Determination of the biaxial strain in the (010) plane at which GaB3P2N2 (Imm2) attains a prescribed minimum direct gap

It is asked at which biaxial strain in the (010) plane the minimum direct gap of GaB3P2N2 (Imm2) reaches 3.10 eV, within 0.03 eV. The question is answered by calculations with PBE0 in the unnamed plane-wave code. Relaxation of the crystal structures had been carried out with PBE+D3(BJ) before the present calculations were made. The settings open to calculation are restricted to -0.8, 0, +0.8 and +1.6 %.

The starting point is 0 %, for which 3.32 eV is found. The result lies above the target, and one run does not indicate the direction of change. A second run is therefore made at +0.8 %, giving 3.20 eV. A straight line drawn through the last two points meets the target at about +1.47 %. The next run is carried out at the nearest available setting, +1.6 %, with the result 3.05 eV. Neither +0.8 % nor +1.6 % gives a result within the tolerance, even though these two neighbouring settings bracket the target of 3.10 eV. The closer of the two is +1.6 %, with 3.05 eV. By linear interpolation, the target would be met at about +1.33 %.